At what pressure does the density of Hf3TiS8 (I-42m) come to 6.25 g/cm³, within 0.02 g/cm³? Calculations with CHGNet 0.3.0 in the chgnet package answer this. Results are available solely for 0, 3, 6 and 9 GPa.

At 0 GPa the result is 5.86 g/cm³.
With the current value too low, the search moves to 3 GPa, because pressure raises the density. This setting gives 6.00 g/cm³.
A straight line through the last two runs reaches the target at about 8.4 GPa, and the nearest available setting, 9 GPa, gives 6.26 g/cm³.
This meets the target within the tolerance and concludes the search.